The aim is to find, among 15 crystals of space group P4/mmm, one with a density of 6.184 g/cm³ to within 0.300 g/cm³. Candidates are calculated one after another using PBEsol in GPAW 26.7.0. Listed below is the mean atomic mass of each candidate, known before the search.

```
candidate   mean atomic mass (u)
Fe2NiPt                    91.37
AlNi                       42.84
MnFe6Pt                    73.14
BaAlS2F                    49.49
BaCaRu2O6                  47.55
Ba2LuTaO6                  72.66
NbCrN2                     43.23
InAg2Sb                   113.08
WTeO6                      50.93
Mg2TiSnO6                  31.12
BaSrRu2O6                  52.31
Li2SnPbI6                 110.12
Ba3HfTi2O9                 55.35
GaInAs2                    83.60
TiAg2Au                   115.14
```

Among crystals of space group P4/mmm, a higher mean atomic mass has mostly gone with a higher density in earlier results. The choice of candidate follows this. As a starting point, TiAg2Au is calculated, giving a density of 11.382 g/cm³. Too high a result leads to Ba3HfTi2O9, a candidate with a lower mean atomic mass (55.35 u). The calculation gives 6.918 g/cm³. A straight line through the last two results places the target at a mean atomic mass of about 45.52 u. Of the remaining candidates, BaCaRu2O6 comes closest (47.55 u), and it gives 6.545 g/cm³. According to a linear estimate from the last two results, the target corresponds to a mean atomic mass of about 40.00 u. The nearest remaining candidate is AlNi, at 42.84 u, which yields 6.042 g/cm³. In total four runs were needed to find the crystal that was looked for.